We look for a crystal with an electronic permittivity of 3.228, give or take 0.200, among 12 crystals that contain magnesium. Each candidate is calculated in turn with PBEsol in the unnamed plane-wave code.

The table below gives the minimum direct gap for each candidate, taken from earlier calculations.

```
candidate,minimum direct gap (eV)
MgGePN (P3m1),1.8
RbMgF3 (cubic perovskite),7.3
Mg3TeSeS (P3m1),1.3
MgO (rock salt),4.6
MgSiN2 (Pna2_1),4.5
Mg2Zn3SeS4 (I-4m2),2.3
Mg4TeS3 (Pm),2.0
MgCdTe2 (I-42d),1.5
Mg3ZnSi2O8 (R-3m),3.7
MgF2 (rutile),6.9
BaMgC4 (Cmmm),2.2
Mg2AlCuSe4 (I-42m),1.4
```

In crystals that contain magnesium, as earlier results show, the electronic permittivity mostly decreases as the minimum direct gap becomes larger. This served as our guide in the search.

The search begins with MgF2. Its electronic permittivity is 2.040.

The result is below the target. We therefore pick MgO, whose minimum direct gap is smaller at 4.6 eV, and obtain 3.246.

Since this crystal meets the target, we stop here.